### Protocol: the share of As replaced by P needed for a target density of Al2Ga2InAs5 (Cm)

Aim: the share of As replaced by P that brings the density of Al2Ga2InAs5 (Cm) to 3.76 g/cm³, within 0.06 g/cm³. Method: MACE-MPA-0 in MACE 0.3.16. I can run the calculations only at the following settings: 0, 20, 60, 80 and 100 %.

My first calculation is at 20 %, with a result of 4.42 g/cm³. With the value above the target and only one run done, I probe at 80 %. The result is 3.76 g/cm³. This is within the tolerance, so I stop here.